Using r2SCAN in the unnamed plane-wave code, I search for the biaxial strain in the (001) plane that gives LuTa2InO8 (P2) a volume per atom of 12.68 Å³, with a tolerance of 0.03 Å³. In this workflow I am limited to the settings -1.5, 0, +1.5 and +3 %.

My first run is at +1.5 % and gives 12.49 Å³. So far the result has been too low. Stretching a crystal usually gives it more volume, which is why I chose +3 % for the next run. The result was 12.69 Å³. The value is within the tolerance, which completes the search in two runs. An interpolation between the runs puts the exact value of 12.68 Å³ at about +2.93 %.